# Tuning the density of Si (diamond) by pressure

Calculations with PBEsol, run in Quantum ESPRESSO, were set up to find the pressure at which the density of Si (diamond) reached 2.352 g/cm³, give or take 0.005 g/cm³. Only a fixed set of settings was available for the simulations: 0, 1, 2 and 4 GPa.

A first calculation at 0 GPa yielded 2.328 g/cm³.

With the current value too low, the search drew on a basic fact: pressure raises the density. Following it, the next run was made at 2 GPa and gave 2.375 g/cm³.

A straight line through the last two runs reached the target at about 1.0 GPa. The nearest available setting was 1 GPa, which gave 2.352 g/cm³.

That was close enough to 2.352 g/cm³, and the search ended after three runs.